It was to be determined which of 8 crystals that contain silver has a minimum direct gap of 0.96 eV within 0.09 eV. Candidates were calculated one after the other using GPAW at the WC level. Structural relaxation had been performed with HSE06 before the calculations reported here. The mean atomic mass, already known for each candidate, is listed in the following table.

```
candidate,structure,mean atomic mass (u)
ScAgO2,P6_3/mmc,46.2
AlGa3Ag4Te8,C2,105.5
AlAgO2,P6_3/mmc,41.7
Ga2Ag2TeSe3,C2,90.0
InAgO2,P6_3/mmc,63.7
Al2Ag2TeSe3,C2,79.3
SrAg2S2,I4_1/amd,73.5
AlGa3Ag4S8,C2,57.8
```

Since, for crystals that contain silver, a higher mean atomic mass has mostly been accompanied by a smaller minimum direct gap in earlier results, candidates are chosen with this in view.

1. The first candidate was Ga2Ag2TeSe3, for which a minimum direct gap of 0.22 eV was obtained.
2. The value falls short of the target. Accordingly, SrAg2S2, whose mean atomic mass is lower at 73.5 u, was calculated next and yielded 2.04 eV.
3. Drawing a straight line through the previous two results pointed to a mean atomic mass of about 83.3 u. Among those left, Al2Ag2TeSe3 (79.3 u) was closest. Its result was 1.03 eV.

This crystal meets the tolerance and is recorded as the result of the search, which required three runs.